### Share of Si replaced by Ge and the mean nearest-neighbour distance of WSi2 (I4/mmm)

At which share of Si replaced by Ge does the mean nearest-neighbour distance of WSi2 (I4/mmm) come to 2.617 Å, within 0.004 Å? The question is addressed by calculations with PBE, carried out in GPAW 26.7.0. Because the runs were restricted to 0, 33.3, 66.7, 83.3 and 100 %, intermediate settings are not considered here.

The first run, at 33.3 %, gives 2.624 Å.

A second run at 66.7 % serves to find the direction, as the first value is too high. This run yields 2.660 Å.

The previous step was in the wrong direction. A run on the opposite side, at 0 %, yields 2.614 Å.

In total three runs were needed, as this result falls within the tolerance.

By interpolation between the runs, the value of exactly 2.617 Å corresponds to about 10.0 %.